**A target minimum direct gap in crystals that contain tin**

So we have 10 crystals that contain tin to pick from. Target minimum direct gap: 0.45 eV, tolerance 0.10 eV. Calculations are PBEsol in VASP, one crystal at a time.

First, the formation energy of each candidate. These come from earlier calculations.

| candidate | structure | formation energy (eV/atom) |
|---|---|---|
| SrZr2SnO6 | P4/mmm | -2.8895 |
| SiGeSn2O8 | I-4m2 | -1.9069 |
| Mg3SnO4 | Cm | -2.2930 |
| KScSn2O6 | Pmm2 | -2.0829 |
| ZrHfSnPb3O9 | P3m1 | -2.2523 |
| Si10Ge5Sn | P1 | 0.0377 |
| CsNaSn2Cl6 | P4/mmm | -1.3344 |
| BaTi2SnO6 | Fm-3m | -2.7639 |
| Li2SnO2 | P-3m1 | -1.4611 |
| Hf4Cd3SnO12 | Im-3 | -2.6075 |

We look at earlier results for crystals that contain tin. Those with a higher formation energy mostly show a smaller minimum direct gap. So we choose with that in mind.

First candidate: Hf4Cd3SnO12. Result: 3.52 eV.

Too high. So next we want a higher formation energy. That's Si10Ge5Sn, at 0.0377 eV/atom. It gives 0.42 eV.

That is within the tolerance of the target. So we have found it, after two runs.